### WMo (Pmmm) with the share of W replaced by Zr varied to match a required lattice parameter c

Using PBEsol in VASP, we searched for the share of W replaced by Zr at which the lattice parameter c of WMo (Pmmm) equalled 9.042 Å within 0.007 Å. Runs could be carried out only at 0, 6.25, 12.5 and 25 %, so the search was restricted to these settings.

Starting at 12.5 %, we found 8.948 Å.

The value was too low. Since one run could not tell us the direction, we tried 25 % next and obtained 9.039 Å.

The value was within the tolerance of the target, which ended the search.